This search goes through 9 crystals of 5 elements one at a time, calculating the transverse speed of sound with SevenNet-0 in SevenNet, until one reaches 0.76 km/s within 0.09 km/s. The mean nearest-neighbour distance of each candidate is known from earlier calculations:

| candidate | structure | mean nearest-neighbour distance (Å) |
|---|---|---|
| ZrHfSiGeO8 | I-4m2 | 1.7764 |
| CsRbPdIBr5 | Imm2 | 2.8329 |
| KEuHfNbO6 | P4_2/mmc | 2.1998 |
| Ti4Pb2ClO9F | Cm | 2.0216 |
| ZnCd2TeSeS | Pmm2 | 2.5850 |
| Ti2Ta2NbVC6 | Amm2 | 2.1575 |
| KNaNbSbO6 | F-43m | 2.1720 |
| Ga2CuAgTeSe3 | P1 | 2.5021 |
| ZrHfSiGeO8 | Pmmm | 1.9306 |

The choice is steered by earlier results for crystals of 5 elements, in which mean nearest-neighbour distance and transverse speed of sound mostly move in opposite directions, a larger mean nearest-neighbour distance going with a lower transverse speed of sound. We begin with KNaNbSbO6. Its transverse speed of sound is calculated as 4.58 km/s. As the result is above the target, the next candidate should have a larger mean nearest-neighbour distance. CsRbPdIBr5, at 2.8329 Å, comes out at 0.77 km/s. This crystal is the one sought, and the search ends.